The aim was to find, among 13 crystals that contain sodium, one whose effective hole mass is 0.28 mₑ to within 0.04 mₑ, calculating candidates one after another with PBEsol in VASP. Earlier calculations provide the band gap for the candidates, as summarised in the table.

| candidate | structure | band gap (eV) |
|---|---|---|
| NaAgCl2 | P-3m1 | 1.477 |
| NaLaZn4P4 | P2/m | 0.414 |
| NaLi3S6 | Cm | 0.887 |
| KNa3In4Te8 | P422 | 0.604 |
| Na4TlBrCl4 | R-3m | 3.408 |
| Na4H3I | Pm-3m | 2.848 |
| K2Na2H3Cl | I4/mmm | 2.503 |
| Na3Lu2YS6 | C2/m | 2.098 |
| KNaAlGaTe4 | I222 | 0.782 |
| NaLiSe | P4/nmm | 2.446 |
| NaCl | rock salt | 5.022 |
| Na8Tl2Br2ClF7 | Pm | 0.726 |
| NaCu3O2 | R-3m | 1.283 |

The choice is guided by earlier results for crystals that contain sodium, in which a larger band gap mostly came with a larger effective hole mass.

The search began with KNa3In4Te8, with a result of 0.48 mₑ.

Too high, so a smaller band gap was needed next. NaLaZn4P4, with a band gap of 0.414 eV, yields 0.28 mₑ.

That is close enough to the target, 0.28 mₑ, and the search ends with this crystal after two runs.